# Target transverse speed of sound within a group of crystals that contain titanium

Search over 10 crystals that contain titanium for a transverse speed of sound of 3.708 km/s, within 0.050 km/s. Method: CHGNet 0.3.0. Program: the chgnet package. One candidate per run. The table below gives the volume per atom of every candidate. These values come from earlier calculations.

| candidate | structure | volume per atom (Å³) |
|---|---|---|
| La2TiNiO6 | P4/mmm | 12.2 |
| HfTi2VO8 | Pmmm | 11.1 |
| Li2TiMoO6 | R3 | 11.0 |
| TiN | rock salt | 9.6 |
| Ba2TiO4 | I4/mmm | 15.9 |
| TiV3O8 | P2/m | 10.4 |
| Sc2TiBiO6 | R3 | 12.7 |
| TiWO5 | Pmn2_1 | 13.5 |
| Ti2CoNiO6 | R3 | 10.5 |
| ZrTiCoNiO6 | R3 | 11.1 |

For crystals that contain titanium, earlier results indicate that the transverse speed of sound is mostly lower where the volume per atom is larger. The search uses this to decide which candidate to try.

First candidate: Ba2TiO4, with 2.739 km/s.

Too low. Next is a crystal with a smaller volume per atom, La2TiNiO6 at 12.2 Å³. Result: 2.838 km/s.

The result is below the target. TiN has a smaller volume per atom (9.6 Å³) and is tried next. It gives 3.707 km/s.

This crystal meets the target. Done.